## The density of K3NaS2O8 (P-3m1) as a function of pressure

At which pressure does the density of K3NaS2O8 (P-3m1) reach 3.115 g/cm³, within 0.030 g/cm³? Calculations with PBE in SIESTA are used to answer this. Calculations are available at 0, 2.5, 5, 7.5 and 10 GPa and at no other settings.

At 0 GPa, the starting point, the result is 2.613 g/cm³. The value so far is too low. Since pressure raises the density, the next setting is 2.5 GPa, which gives 2.778 g/cm³. A linear estimate from the last two results puts the target near 7.6 GPa. The closest setting that can be used is 7.5 GPa, where the result is 3.020 g/cm³. Fitting a straight line to the last two runs gives an estimate of about 9.5 GPa for the target. With 10 GPa as the nearest available setting, the result is 3.119 g/cm³. That is close enough to the target of 3.115 g/cm³, so no further run is needed.